**How we set the formation energy of Bi6Te5Se (P3m1) by changing the share of Bi replaced by Sb**

The question was at which share of Bi replaced by Sb the formation energy of Bi6Te5Se (P3m1) would reach -0.132 eV/atom, within 0.001 eV/atom, and we answered it with PBE+D4 calculations in VASP 6.6.1. Only the settings 0, 16.7, 66.7, 83.3 and 100 % are admissible for the calculations.

We opened with a run at 16.7 %. It returned -0.205 eV/atom. The value was below the target, but a single point did not show the direction, so we tried 66.7 % next and got -0.156 eV/atom.

The direction was right, but we had not gone far enough. We continued to 83.3 %, which came out at -0.134 eV/atom. That step went the right way but not far enough, so we went further, to 100 %. It gave -0.132 eV/atom. This was close enough to -0.132 eV/atom, so no further runs were needed.